### Screening crystals that contain tin by density

The task is to find, among 12 crystals that contain tin, one with a density of 6.184 g/cm³ ± 0.300 g/cm³. Candidates are calculated one by one with PBE in the unnamed code. For all candidates the mean atomic mass is known in advance.

| candidate | mean atomic mass (u) |
|---|---|
| Cs2Sn2I3Cl3 (P-4m2) | 99.0 |
| HfSnO4 (P-3m1) | 60.2 |
| PdPtSnBi (P3m1) | 157.3 |
| NiAuSn2 (P-3m1) | 123.3 |
| Al2SnPbO6 (P4/mmm) | 47.6 |
| NiSnPF (P4/mmm) | 56.8 |
| SrAg4SnO4 (C2) | 70.2 |
| Si2GeSnC2 (Imm2) | 45.3 |
| Li7Sn2 (Cmmm) | 31.8 |
| Si5Sn (Amm2) | 43.2 |
| GeSnBi2Sb2Te8 (P2) | 133.8 |
| PdSn4 (Ccce) | 116.3 |

The candidates are crystals that contain tin. In earlier results for such crystals, a higher mean atomic mass mostly went with a higher density. This rule guides the search.

First comes Li7Sn2, with a density of 2.974 g/cm³. That is too low. The next candidate has a higher mean atomic mass. It is SrAg4SnO4, at 70.2 u, and it gives 6.373 g/cm³. This crystal is the one sought. No further candidates need checking.